At which biaxial strain in the (001) plane does the minimum direct gap of SrSnO3 (Imma) come to 1.975 eV, within 0.010 eV? We answer this with TPSS calculations in VASP. For the structures, we relied on a prior relaxation with PBE. Calculations are only available at the following settings: -1.5, -0.75, 0, +0.75 and +1.5 %.

To begin with, we calculate at 0 % and get 1.854 eV.
The result is too low, and with just one run the direction is unclear. We therefore try −1.5 %, which gives 1.972 eV.
That is inside the tolerance for a target of 1.975 eV, so we stop after two runs.